The target is a Debye temperature of 251 K, within 20 K, and the candidates are 11 elemental crystals. Calculations with PBEsol in VASP are run for one candidate after another. Previous calculations have determined the mean nearest-neighbour distance of each candidate. These values are collected in the table below.

```
candidate,structure,mean nearest-neighbour distance (Å)
Sr,hcp,4.1907
S,P3_221,2.0688
Cu,P6_3/mmc,2.5218
C,diamond,1.5401
Zr,hcp,3.1515
Si,Ia-3,2.3417
Si,diamond,2.3537
Ir,hcp,2.7069
Ru,fcc,2.6644
La,P6_3/mmc,3.6219
Ge,I4_1/amd,2.6523
```

The choice of candidates is guided by earlier results for elemental crystals: there, a larger mean nearest-neighbour distance mostly comes with a lower Debye temperature.

The first crystal to be calculated is Ge, and the result is 317 K. Since the value is too high, a candidate with a larger mean nearest-neighbour distance is chosen next. This is Ir, whose mean nearest-neighbour distance is 2.7069 Å, and its result is 368 K. Contrary to the rule of thumb, Ir lies further from the target than the previous candidate. This shows that the mean nearest-neighbour distance is not the only factor, and the search goes on. Since the value is too high, a candidate with a larger mean nearest-neighbour distance is chosen next. This is La, whose mean nearest-neighbour distance is 3.6219 Å, and its result is 170 K. The last two results, joined by a straight line, meet the target at a mean nearest-neighbour distance of about 3.2476 Å. Of the remaining crystals, Zr (3.1515 Å) is closest. It gives 257 K. That meets the target of 251 K within the tolerance, and the search stops after four runs.